We want to find the pressure at which the change in volume per atom of MgNi3C (Pm-3m) reaches −5.727 %, within 0.200 %. To answer this, we run calculations with PBE in VASP 6.6.1. We can only run the calculations at 3, 6, 9 and 12 GPa.

We begin with a run at 6 GPa, which gives −3.165 %. We are above the target but cannot yet tell which way to go, so we run at 12 GPa as well. This gives −5.866 %. The run at 12 GPa gives −5.866 % and so meets the target. In all, we make two runs.